# Which of the films with (010) faces meets the net spin moment per atom requirement

Among 10 films with (010) faces, we look for one whose net spin moment per atom equals 1.5 μB within 0.1 μB. Quantum ESPRESSO calculates the net spin moment per atom at the PBE level for one candidate at a time.

The table below lists the density of states near the Fermi level of each candidate from earlier calculations.

| candidate | crystal structure | film | DOS within 0.2 eV of the Fermi level (states/eV per atom) |
|---|---|---|---|
| Ti4GaSi2Ge(010) | – | 10 Å, Ge at the surface | 0.762 |
| Ti2Fe3Co5(010) | – | 10 Å, Ti at the surface | 0.981 |
| Fe3Co2Ni(010) | Cmmm | 5.8 Å | 1.018 |
| VBiN2F2(010) | Cmmm | 11.3 Å | 0.544 |
| CoCuAg(010) | P2_1/m | 6.7 Å | 0.831 |
| AlCo(010) | C2/m | 5.8 Å | 1.016 |
| Co4Pd(010) | Immm | 7.1 Å | 1.223 |
| Zr2Ti2VN5(010) | Immm | 8.8 Å | 0.536 |
| MnFe2(010) | Cmmm | 8.0 Å | 1.168 |
| Ti2CrN3(010) | Immm | 6.3 Å | 0.366 |

The choice draws on earlier results for films with (010) faces: where the density of states near the Fermi level is higher, the net spin moment per atom is mostly larger as well. Starting with Ti4GaSi2Ge(010), we obtain 0.2 μB. The result falls short of the target. We move to a higher density of states near the Fermi level and take Co4Pd(010) (1.223 states/eV per atom), which yields 1.5 μB. This crystal meets the target of 1.5 μB, so the search ends after two runs.